## Al3Cu4Ag3 (P3m1): finding the biaxial strain in the (0001) plane that gives a chosen mean nearest-neighbour distance

We want to find the biaxial strain in the (0001) plane at which Al3Cu4Ag3 (P3m1) has a mean nearest-neighbour distance of 2.611 Å, allowing a tolerance of 0.001 Å. The calculations use r2SCAN in VASP 6.6.1. The available settings for this search are 0, +1.5, +3 and +4.5 %, so the answer has to be taken from these alone.

Starting at 0 %, we obtain 2.617 Å. The starting setting was at one end of the range, and the value it produced is too high. This leaves only settings on one side to try. We therefore continue with +1.5 %, which yields 2.611 Å. Since this matches the target of 2.611 Å within the tolerance, no further runs are needed.